The aim is to find the biaxial strain in the (11-20) plane at which the mean nearest-neighbour distance of Ge2SnTe2Se (P-3m1) reaches 2.951 Å, within 0.001 Å. This is determined by calculations with r2SCAN in VASP 6.6.1. Runs can be performed at 0, +1, +2 and +3 %, and at no other setting.

The first run, at +2 %, gives 2.961 Å.

It is known that stretching a crystal usually moves its atoms apart. As the value was too high, the search moved to 0 %, and the result was 2.951 Å. The result agrees with the target of 2.951 Å within the tolerance, so no further runs were made.